PBE+D3 calculations in Quantum ESPRESSO locate the biaxial strain in the (001) plane that gives AlP (zinc blende) an in-plane stress of 1.217 GPa, within 0.100 GPa. We can run calculations only at -1, -0.5, +0.5 and +1 %.

We start at +0.5 % and obtain 0.623 GPa.

The current result is too low, and more stretching needs more tensile stress. The search therefore tries +1 % next and obtains 1.228 GPa.

This lies within the tolerance around the target of 1.217 GPa, so the search stops after two runs.